Among 11 crystals of two elements, which one reaches a transverse speed of sound of 2.58 km/s within 0.09 km/s? The transverse speed of sound is calculated for a single candidate at a time, using r2SCAN in VASP.

The mean atomic mass needs no new calculation. The values for all candidates are these:

```
candidate	structure	mean atomic mass (u)
RuSi	P2_13	64.6
NbCo3	Cu3Au type	67.4
YAs	rock salt	81.9
TaC	NiAs type	96.5
AlN	rock salt	20.5
ZrS2	Fd-3m	51.8
TaP	I4_1md	106.0
PtSi	P4/nmm	111.6
TiSi	Cmcm	38.0
IrO2	Pa-3	74.7
YNi2	cubic Laves	68.8
```

Within crystals of two elements, earlier results show the mean atomic masses and transverse speeds of sound mostly moving in opposite directions, with a higher mean atomic mass usually meaning a lower transverse speed of sound. This is what guides our choice. We start with TaC, which gives 3.71 km/s. To bring the result down, we choose PtSi, whose mean atomic mass is higher at 111.6 u. The calculation gives 2.61 km/s. This crystal meets the target of 2.58 km/s within the tolerance, which ends the search after two runs.